**Share of Bi replaced by Mg needed for the target density of LiBi (P4/mmm)**

We look for the share of Bi replaced by Mg at which LiBi (P4/mmm) has a density of 2.996 g/cm³, within 0.300 g/cm³. All runs use r2SCAN in the unnamed plane-wave code. Runs are possible only at 0, 25, 50, 75 and 100 %.

Run 1 at 25 % gives 6.150 g/cm³. The value is too high, but a single run cannot tell which way to move. At 50 % we get 4.899 g/cm³.

The last step went the right way but not far enough, so the next run is at 75 %, further on. It gives 3.170 g/cm³. This is close enough to the target, and the search ends after three runs.

Runs to date, in order of execution:

| share replaced (%) | density (g/cm³) |
|---|---|
| 25 | 6.150 |
| 50 | 4.899 |
| 75 | 3.170 |